Target: a volume per atom of 19.60 Å³ for Hf5Ga3 (P6_3/mcm), within 0.03 Å³. Setting to vary: biaxial strain in the (0001) plane. Each value is calculated with r2SCAN in VASP 6.6.1. Runs are possible only at -0.8, 0, +0.8 and +1.6 %.

We start at 0 %. The result is 19.38 Å³.

We try +1.6 % next, because the value is too low and stretching a crystal usually gives it more volume. The run gives 19.81 Å³.

Draw a straight line through the last two points. It hits the target near +0.82 %. The next run is at +0.8 % and gives 19.59 Å³.

This meets the target of 19.60 Å³. The search took three runs.